# Finding the thickness of a film with (110) faces at which PbSe (rock salt) reaches a target minimum direct gap

For PbSe (rock salt), the question was which thickness of a film with (110) faces would bring the minimum direct gap to 1.19 eV, within 0.05 eV. Runs with PBE in GPAW were made to settle it. Only 4.4, 8.8, 13.2 and 17.6 Å were open to calculation, so the answer had to be chosen from among these values.

Starting at 13.2 Å, we found 0.95 eV. As the first value was too low and its trend unknown, a second run was made at 4.4 Å, which gave 1.72 eV. The runs at 4.4 Å and 13.2 Å fell on either side of the target. A run at 8.8 Å, between them, gave 1.20 eV. The result was close enough to 1.19 eV, within the tolerance, and the search stopped here.